# Which of the crystals that contain arsenic has the required band gap

Which of 10 crystals that contain arsenic has a band gap of 1.45 eV, within 0.06 eV? We calculated the band gap for one candidate at a time with PBE in CP2K 2026.2. Relaxation of the structures had been done with PBEsol ahead of these runs.

The table lists the known mean atomic mass of every candidate.

```
candidate   structure  mean atomic mass (u)
Ca3TiAs2C       P-6m2                    47
NiAs2            Pnnm                    70
Ga3SbAs2         P3m1                    80
NaFeAs         P4/nmm                    51
AlGa4As5          R3m                    68
GaInAsN          P3m1                    68
Al4AsP3O16        I-4                    22
Al3As2P          P3m1                    44
Al7SbAs6          R3m                    54
Ga5AsP4           R3m                    55
```

For crystals that contain arsenic, earlier results show that a higher mean atomic mass mostly goes with a smaller band gap. The choice of candidate follows this.

For Al7SbAs6, the first candidate, the band gap is 0.57 eV. Below the target, hence a lower mean atomic mass: Al3As2P, with 44 u, gives 1.47 eV. That identifies the crystal sought, and no further candidates are needed.